Finding the biaxial strain in the (001) plane that gives WMoO6 (Amm2) a chosen in-plane stress

For WMoO6 (Amm2), we look for the biaxial strain in the (001) plane at which the in-plane stress comes to -2.821 GPa, within 0.500 GPa. Each run is a calculation with PBE in Quantum ESPRESSO. Calculations are available only at the following settings: -2, -1, +1 and +2 %.

The first run, at -2 %, gives -5.261 GPa. The value so far is too low. Since more stretching needs more tensile stress, the next setting should lie on the side this indicates, so we try -1 %. It gives -2.635 GPa. This lies close enough to the target, and we stop here. For exactly -2.821 GPa, interpolation between the runs gives about -1.07 %.